For MgZn5O6 (R3), the biaxial strain in the (10-10) plane giving a mean nearest-neighbour distance of 1.9798 Å within 0.0020 Å is located with PBEsol calculations in VASP. The accessible settings are limited to -3, -1.5, 0, +1.5 and +3 %.

Starting at 0 %, the result is 1.9710 Å.

The result is too low. It is known that stretching a crystal usually moves its atoms apart, which points to +1.5 %. The run at +1.5 % gives 1.9794 Å. This meets the target within tolerance, which ends the search.